I looked for the pressure at which FeNi5 (P-3m1) has a change in volume per atom of -4.40 %, allowing 0.20 % either way, using PET-OMat-S in UPET. Runs are possible only at the following settings: 2, 4, 6 and 8 GPa.

The first run, at 8 GPa, gave -5.78 %. 4 GPa was tried next, because the first run, made at the end of the range of settings, gave a value that was too low and left candidates on one side only. It gave -4.39 %. As this is within the tolerance, no further runs were needed. The search took two runs in total. Interpolating between the runs, exactly -4.40 % would be reached at about 4.03 GPa.